# HgCdTe2 (P3m1): adjusting thickness of a film with (11-20) faces to reach a chosen ionisation energy

Goal: find the thickness of a film with (11-20) faces at which the ionisation energy of HgCdTe2 (P3m1) reaches 5.292 eV, within 0.009 eV. We run PBEsol calculations in GPAW with local orbitals. Before these calculations, another method, r2SCAN, relaxes the crystal structures. We can run the calculations only at 4.6, 6.9, 9.2 and 11.5 Å.

The run at 4.6 Å gives 5.326 eV. The first run sits at an end of the available settings and comes out too high. That leaves settings on one side only. Next is 6.9 Å, which gives 5.294 eV. That is within the tolerance. The search takes two runs in total.